The question is which thickness of a film with (11-20) faces brings the mean nearest-neighbour distance of ZrWC2 (P-6m2) to 2.136 Å, within 0.004 Å. Each run uses PBEsol in the unnamed plane-wave code. Only the settings 4.6, 6.2, 7.7 and 9.3 Å are available for runs.

The first run, at 4.6 Å, gives 2.050 Å. The first run used the extreme setting and gave a value that is too low, so only settings on one side remain. The next is 6.2 Å, which gives 2.088 Å.

Going further in the same direction, to 9.3 Å, gives 2.134 Å. The result lies within tolerance, and the search is complete after three runs.